At which biaxial strain in the (100) plane does Ni3IrSi4 (Pm) have a density of 7.91 g/cm³, within 0.02 g/cm³? We answer this question with MACE-MPA-0 calculations in MACE. Only the settings -2, -1, 0, +1 and +2 % are open to us for calculations.

At 0 %, our first run yields 7.81 g/cm³.

The current value is too low, and stretching a crystal usually lowers its density. The next setting is therefore −2 %. It returns 7.98 g/cm³.

From a linear estimate based on the last two runs, we expect the target near −1.2 %. We run at −1 %, the closest available setting, and obtain 7.90 g/cm³.

The result falls within the tolerance, so no further run is needed.